# Solution sheet: pressure and the lattice parameter c of Si5Ge2Sn (P3m1)

Task: find the pressure at which Si5Ge2Sn (P3m1) has a lattice parameter c of 12.96 Å, within 0.01 Å. The runs use PET-OMat-S in UPET. We can run the calculation at 0, 2, 4 and 6 GPa only.

At 0 GPa, the first run gives 13.24 Å. The result is too high. Recall that pressure usually shortens the lattice parameters. We therefore try 2 GPa and get 13.13 Å.

The last two runs give a straight line. It reaches the target at about 5.1 GPa. We run at 6 GPa, the nearest setting, and get 12.96 Å. The value lies within the tolerance, so we stop.